The question addressed is which of 12 crystals that contain nitrogen has an effective electron mass of 0.69 mₑ, within 0.03 mₑ. The effective electron mass is calculated one candidate at a time with PW91 in SIESTA. For each candidate, the minimum direct gap has been determined in earlier calculations. These values are collected in the table below.

```
candidate   structure  minimum direct gap (eV)
Al3P2N          I-4m2                     0.83
AlGa2N3          P3m1                     2.22
Ga5In3N8           Pm                     0.63
YGaN2           P-4m2                     1.66
AlGaInN3         P3m1                     0.73
InBN2             R3m                     0.82
TaNbN2           Imm2                     0.63
Sc2Al3GaN6       P3m1                     1.97
Al7As2P3N2       Imm2                     0.38
ScGaN2           P3m1                     2.25
AlBN2              Cm                     2.77
LaVN2F2          Imma                     1.33
```

For crystals that contain nitrogen, it is known from earlier results that a larger minimum direct gap mostly goes with a larger effective electron mass. Candidates are chosen with this in mind.

A first calculation was made for InBN2, giving 0.15 mₑ. The value is too low. The search moves to a larger minimum direct gap. For YGaN2, with 1.66 eV, the result is 0.22 mₑ. Since the result was too low, ScGaN2 was chosen next for its larger minimum direct gap of 2.25 eV. A value of 0.25 mₑ was obtained. To bring the result up, a candidate with a larger minimum direct gap is needed. The next calculation is for AlBN2, with a minimum direct gap of 2.77 eV, and gives 0.75 mₑ. At this stage the search is considered complete, with no crystal found. The results so far, read together with the search rule, point to a minimum direct gap between 2.25 eV and 2.77 eV. No untried candidate is located in that range. Of all the results, the one for AlBN2 came closest, at 0.75 mₑ. The total effort amounted to four runs.